# Picking a candidate from crystals of space group P3m1 with a given band gap

The question is which of 11 crystals of space group P3m1 has a band gap of 1.55 eV, within 0.07 eV. The band gap is calculated with r2SCAN0 in VASP, one candidate at a time. The crystal structures were relaxed beforehand with PBEsol, not with the method used for these values.

Here are the candidates with their mean atomic mass, which is known beforehand.

| candidate | mean atomic mass (u) |
|---|---|
| MgCd2Se3 | 81.01 |
| Ga2InP3 | 57.86 |
| Mg2TeS | 52.07 |
| Ga3SbAsP | 72.80 |
| InAlN2 | 42.45 |
| MgZn2CdO4 | 41.43 |
| SiGe7 | 67.06 |
| AlIn2As3 | 80.23 |
| Al3AsP2 | 36.30 |
| AlIn4BAs6 | 78.88 |
| Ga3AsP2 | 57.67 |

A rule of thumb from earlier work on crystals of space group P3m1: where the mean atomic mass is higher, the band gap is mostly smaller. This guides the choice here.

First up is MgZn2CdO4, with a band gap of 3.02 eV. Too high. A higher mean atomic mass should help, so SiGe7 is next, with a mean atomic mass of 67.06 u, and it gives 1.59 eV. SiGe7 gives 1.59 eV, which meets the target of 1.55 eV, in two runs.